## Which of the crystals of four elements comes closest to a target minimum direct gap?

Calculations with PBEsol+D3(BJ) in SIESTA, one candidate at a time, are used to find which of 13 crystals of four elements has a minimum direct gap of 0.867 eV, within 0.090 eV.

We start from known values. The volume per atom of each candidate has been calculated before, and the table shows the results.

```json
[
  {"candidate": "AlBSbP", "structure": "R3m", "volume per atom (Å³)": 19.108},
  {"candidate": "AlIn2As2P", "structure": "Imm2", "volume per atom (Å³)": 25.096},
  {"candidate": "Mg2ZnCdO4", "structure": "P3m1", "volume per atom (Å³)": 12.759},
  {"candidate": "BaCdC2O6", "structure": "R-3m", "volume per atom (Å³)": 13.306},
  {"candidate": "Al4GaAs3P2", "structure": "I-4m2", "volume per atom (Å³)": 21.672},
  {"candidate": "Al4SbAs2P", "structure": "Amm2", "volume per atom (Å³)": 23.465},
  {"candidate": "Mg2ZnCdSe4", "structure": "Cm", "volume per atom (Å³)": 25.349},
  {"candidate": "Ga4SbAsP2", "structure": "Cm", "volume per atom (Å³)": 22.445},
  {"candidate": "AlHgAsSe", "structure": "R3m", "volume per atom (Å³)": 24.995},
  {"candidate": "GaBSbP", "structure": "R3m", "volume per atom (Å³)": 18.821},
  {"candidate": "ZnCdS2O8", "structure": "Amm2", "volume per atom (Å³)": 11.357},
  {"candidate": "CaBiS2F", "structure": "P4/nmm", "volume per atom (Å³)": 20.574},
  {"candidate": "Mg3BeHg3S7", "structure": "R3m", "volume per atom (Å³)": 22.157}
]
```

For crystals of four elements, earlier results suggest that the minimum direct gap tends to be smaller when the volume per atom is larger. We let this guide the search. The first candidate is AlHgAsSe, and its minimum direct gap comes out as 0.490 eV. Since the value is too low, we look for a smaller volume per atom. Ga4SbAsP2, at 22.445 Å³, gives 0.202 eV. Contrary to the rule of thumb, Ga4SbAsP2 takes us further from the target. Other factors besides the volume per atom must play a role, and we carry on. Since the value is too low, we look for a smaller volume per atom. AlBSbP, at 19.108 Å³, gives 1.655 eV. A straight line through the last two results puts the target at a volume per atom of about 20.918 Å³. Of the remaining crystals, CaBiS2F comes nearest (20.574 Å³), and it gives 0.779 eV. The result fits the target of 0.867 eV, so this is the crystal we wanted. In all, the search took four runs.